Which of 14 crystals of space group P4/mmm that contain ruthenium has a heat capacity at 300 K of 23.1 J/(K·mol of atoms), within 0.1 J/(K·mol of atoms)? We calculate the heat capacity at 300 K for one candidate at a time, with PBEsol in VASP.

Earlier calculations supply one number per candidate: its mean nearest-neighbour distance. The table gives these numbers.

```
candidate  mean nearest-neighbour distance (Å)
ScTiRu2                                  2.686
TiRu2Si                                  2.571
PtRu                                     2.700
Ti2AlRu                                  2.682
NiRu                                     2.558
Al2CuRu                                  2.562
Ti2BeRu                                  2.597
IrRu                                     2.684
PdRu                                     2.671
RuOsSi2                                  2.534
TiAlRu2                                  2.605
Al3Cu2Ru                                 2.555
TiNbRu6                                  2.692
TaCo2Ru                                  2.603
```

A rule of thumb guides the next pick. In earlier results for crystals of space group P4/mmm that contain ruthenium, those with a larger mean nearest-neighbour distance mostly have a higher heat capacity at 300 K. We start with Al2CuRu. The result is 22.9 J/(K·mol of atoms). The result is below the target. We turn to a crystal with a larger mean nearest-neighbour distance: Ti2BeRu, at 2.597 Å. Its result is 22.1 J/(K·mol of atoms). Against expectation, Ti2BeRu moved the value away from the target. The mean nearest-neighbour distance is only part of the story. We keep looking. To bring the value up, we need a larger mean nearest-neighbour distance. PdRu has 2.671 Å and gives 25.3 J/(K·mol of atoms). A linear estimate points to a mean nearest-neighbour distance near 2.620 Å. The nearest remaining candidate is TiAlRu2, with 2.605 Å. Its result is 23.1 J/(K·mol of atoms). This crystal is the one that was sought, and the search stops.